The task: find the share of N replaced by P that gives WN2 (P-6m2) a density of 12.159 g/cm³, within 0.200 g/cm³. We use PET-OMat-S in UPET. Only the settings 0, 25, 50, 75 and 100 % are available for a run, and the search stays within them.

Starting at 50 %, we find 10.133 g/cm³. This is too low, and a single run does not show which way to go. A second run at 0 % gives 12.070 g/cm³. That is close enough to the target of 12.159 g/cm³, and the search ends here.